### Matching a set density within a group of crystals of three elements

We search 14 crystals of three elements for a density of 4.9 g/cm³, within 0.2 g/cm³. Each candidate needs its own calculation. These use PET-MAD-S 1.6 in UPET 0.3.1. We already have the mean atomic mass of each candidate. The table shows these values.

```
candidate  structure  mean atomic mass (u)
SiPb2C           R3m                113.62
Si5PbC6           Cm                 34.97
Na2PdH2       I4/mmm                 30.88
Al3InC3        P-6m2                 33.11
Si3SnC4         Pmm2                 31.38
TiWSi4          F222                 57.34
Ta4CN3          Fmm2                 97.23
Cd4Te3Se       P-43m                113.93
Nb6AlGa         Pm-3                 81.77
CsW2O6         Fd-3m                 66.29
Au2SiP2         Cmcm                 96.79
TaBiO4          Cmcm                 75.65
AlGa2As3        Imm2                 65.20
Zr4CoAu         I422                103.47
```

For crystals of three elements, earlier results link two properties. A higher mean atomic mass mostly comes with a higher density. We pick candidates with this in mind.

The first calculation is for Na2PdH2. It gives 3.7 g/cm³.

The last result is too low. We therefore try Si5PbC6, whose mean atomic mass of 34.97 u is higher. This gives 5.0 g/cm³.

This crystal meets the tolerance. The search ends after two runs.